The goal is a density of 5.201 g/cm³ for InAs (wurtzite), within 0.005 g/cm³. The setting varied is the strain along [1-100] under uniaxial stress. Calculations use PBE in SIESTA. Calculations are restricted to the settings -2, -1, 0, +1 and +2 %.

The search starts at 0 %. The result is 5.223 g/cm³.

The current value is too high. It is known that stretching a crystal usually lowers its density. The search therefore moves to +1 %, which gives 5.200 g/cm³.

With 5.200 g/cm³, the run at +1 % satisfies the target. No further runs are needed. The search used two runs.

An interpolation between the runs puts the exact value of 5.201 g/cm³ at about +0.96 %.